Aim of these runs: find the biaxial strain in the (001) plane at which the mean nearest-neighbour distance of HfNiSn (half-Heusler) comes to 2.6318 Å within 0.0020 Å. Method: PBEsol, program: Quantum ESPRESSO. Runs are possible at 0, +1.2, +2.4 and +3.6 % only, so I have to work with those points.

At +2.4 % the first run gives 2.6488 Å.
The last result is too high, and stretching a crystal usually moves its atoms apart. I therefore chose 0 % as the next setting. Result: 2.6180 Å.
A straight line through the last two runs reaches the target at about +1.1 %. The nearest available setting is +1.2 %, which gives 2.6331 Å.
The result matches the target of 2.6318 Å closely enough, so I end the search.